Calculations with PBE in GPAW determine which biaxial strain in the (001) plane brings the band gap of CaSe (rock salt) to 2.13 eV, within 0.01 eV. The settings at which a run can be performed are -1, 0, +1 and +2 %, and no intermediate values are available.

The first run, at 0 %, gives 2.10 eV. Below target. To find the direction, the next run is made at −1 %, which gives 2.06 eV. The last two runs define a straight line that meets the target at about +0.7 %. At +1 %, the nearest setting available, the result is 2.13 eV. That lies within the tolerance, so no further run is needed. Total: three runs.